Which of 9 crystals with the zinc-blende structure has an estimated Vickers hardness of 14 GPa, to within 1 GPa? To answer this, candidates are calculated one after another with LDA in Quantum ESPRESSO. The table below lists the mean nearest-neighbour distance of the candidates, taken from earlier calculations.

```
candidate  mean nearest-neighbour distance (Å)
BSb                                      2.247
InP                                      2.521
AlP                                      2.352
GaN                                      1.931
InN                                      2.138
SiGe                                     2.380
BP                                       1.946
GaP                                      2.333
AlAs                                     2.440
```

Among crystals with the zinc-blende structure, a larger mean nearest-neighbour distance has in earlier results mostly gone with a lower estimated Vickers hardness, and the selection is guided accordingly.

1. For GaN, the first candidate, the estimated Vickers hardness comes out as 17 GPa.
2. This is too high, so a crystal with a larger mean nearest-neighbour distance is taken next. The choice is BP, with a mean nearest-neighbour distance of 1.946 Å, and it gives 25 GPa.
3. Contrary to expectation, the result for BP moves away from the target. Since the mean nearest-neighbour distance does not account for everything, the search is continued. As the result exceeds the target, the next candidate should have a larger mean nearest-neighbour distance. GaP, at 2.333 Å, is chosen and yields 8 GPa.
4. According to a linear estimate based on the last two results, the target corresponds to a mean nearest-neighbour distance of about 2.196 Å. BSb, at 2.247 Å, is the closest candidate remaining and gives 14 GPa.

For BSb the result is 14 GPa, sufficiently close to 14 GPa, and the search concludes after four runs.